At which share of S replaced by Te does the lattice parameter a of HfSO5 (Pnma) come to 12.463 Å, within 0.040 Å? This is answered with SevenNet-l3i5 in SevenNet 0.13.0. Values can be obtained at 0, 25, 50, 75 and 100 %, but not in between.

A first run is made at 75 %. The result is 12.065 Å. The value is too low. The direction is not yet known. A second run at 100 % gives 12.462 Å. With this, the target is reached. Two runs were needed in total.